On the biaxial strain in the (001) plane required for a given volume per atom of ZnCd2SnO4 (Pm)

At which biaxial strain in the (001) plane does the volume per atom of ZnCd2SnO4 (Pm) come to 14.83 Å³, within 0.02 Å³? Calculations with PBE+D3(BJ), carried out in VASP 6.6.1, are used to answer this. The settings for which runs can be made are limited to -2.4, -1.2, 0, +1.2 and +2.4 %. Values between or beyond these cannot be calculated.

At +1.2 %, the first calculation yields 15.20 Å³.
It is known that stretching a crystal usually gives it more volume. As the value so far is too high, the next setting lies on the side this indicates, and the run at 0 % gives 15.08 Å³.
A linear estimate from the last two results places the target at about -2.5 %. The closest setting available, -2.4 %, gives 14.83 Å³.
This lies within the tolerance of the target value, and no further runs are needed.

The runs described above are listed in the table below, in the order in which they were carried out.

| strain (%) | volume per atom (Å³) |
|---|---|
| 1.2 | 15.20 |
| 0 | 15.08 |
| -2.4 | 14.83 |